Goal: find the share of Sb replaced by Si at which the distance to the site's neighbours of TaNb5Sb6 (Cm) reaches 2.6168 Å, within 0.0100 Å. We run PBE calculations in CP2K. We can run the calculations only at 0, 5.56, 8.33 and 16.67 %.

First run at 8.33 %: 2.6528 Å. The result lies above the target. To find out which way to go, we run at 16.67 % and get 2.6217 Å. That is within the tolerance. The search takes two runs in total.